The question is which of 13 crystals of three elements has a band gap of 3.4 eV, within 0.1 eV. Candidates were calculated one after another with PBEsol+D3 using GPAW. The mean atomic mass of each candidate is already known and is listed below.

```
candidate          mean atomic mass (u)
GaB3N4 (P-43m)                    19.77
In2BiP (P-4m2)                   117.40
Ba3GeO (Pm-3m)                   100.12
SrHF (P4/nmm)                     35.88
CaCuAs (P6_3/mmc)                 59.52
CdGeO3 (R-3c)                     46.61
Hg2TeS (P3m1)                    140.21
GaInAs2 (P-4m2)                   83.60
Ga2CdS4 (spinel)                  54.30
RbClF2 (R-3m)                     39.73
CsNa2Sb (Heusler)                 75.16
KCuP (P6_3/mmc)                   44.54
Al5GaN6 (P3m1)                    24.06
```

The selection was guided by earlier results for crystals of three elements, in which a higher mean atomic mass is mostly accompanied by a smaller band gap.

1. For Hg2TeS, the first candidate, the calculation gave 0.0 eV.
2. As the value fell short of the target, CaCuAs, whose mean atomic mass is lower at 59.52 u, was calculated next and gave 0.0 eV.
3. A crystal with a lower mean atomic mass was needed after this low value, and Al5GaN6, at 24.06 u, was calculated, giving 3.4 eV.

The search was accordingly concluded, this crystal being the one that was looked for.